The aim of this search is to find the thickness of a film with (110) faces at which the band gap of CdS (zinc blende) reaches 2.283 eV, within 0.020 eV. Each setting is checked by a calculation with HSE06@PBE in GPAW 26.7.0. Before these calculations, the crystal structures had been relaxed with a different method, PBE. The available settings are 6.3, 8.4, 10.5 and 12.6 Å, and runs at any other setting are not possible.

At 6.3 Å, the starting point, the result is 2.596 eV. With the starting setting at the edge of what is available and its result above the target, the search can only proceed in one direction. It moves to 8.4 Å, where the calculation returns 2.489 eV.

The direction of the last step was right but its size was too small, so 10.5 Å is tried next and gives 2.373 eV. Continuing in the same direction, which proved correct but insufficient, the run at 12.6 Å yields 2.293 eV. The result is within the tolerance, so the workflow accepts it and stops the search.

Taken together, the runs described in this section are summarised below in the order in which they were made.

| thickness (Å) | band gap (eV) |
|---|---|
| 6.3 | 2.596 |
| 8.4 | 2.489 |
| 10.5 | 2.373 |
| 12.6 | 2.293 |